Setting the mean nearest-neighbour distance of NaScO2 (R-3m) by adjusting the strain along [0001] under uniaxial stress

We want the strain along [0001] under uniaxial stress at which NaScO2 (R-3m) has a mean nearest-neighbour distance of 2.195 Å, give or take 0.001 Å, and find it with PET-MAD-S 1.6+D3(BJ) in UPET. The runs are restricted to -2.4, -1.2, 0, +1.2 and +2.4 %. No other settings can be used.

Starting at 0 %, the result is 2.190 Å.

The value so far is too low. Since stretching a crystal usually moves its atoms apart, the next run moves to +1.2 %, which gives 2.195 Å. This meets the target of 2.195 Å within the tolerance, so no further runs are needed.